The goal is the biaxial strain in the (0001) plane at which Si3Ge3N8 (P-6) has a density of 4.203 g/cm³, to within 0.010 g/cm³. Runs use PBEsol in VASP 6.6.1. The calculations can be run at -2, -1, 0, +1 and +2 % and at no other settings.

A first run at 0 % yields 4.263 g/cm³. The value so far is too high. Since stretching a crystal usually lowers its density, the next setting is +1 %, which gives 4.197 g/cm³. This matches the target of 4.203 g/cm³ within tolerance. The search stops after two runs.